# Mean nearest-neighbour distance of Zn3CdS4 (P3m1) as a function of biaxial strain in the (0001) plane

The aim is to find the biaxial strain in the (0001) plane at which the mean nearest-neighbour distance of Zn3CdS4 (P3m1) equals 2.3601 Å to within 0.0007 Å. Calculations were performed with Stillinger-Weber in LAMMPS. Within this data set, the setting takes the values -1.5, 0, +1.5 and +3 % only.

A first run was made at 0 %. It gives 2.3549 Å. It is known that stretching a crystal usually moves its atoms apart. As the value so far is too low, the next run used +1.5 % and yielded 2.3597 Å. The deviation from the target of 2.3601 Å is within the tolerance, and the search ends after two runs.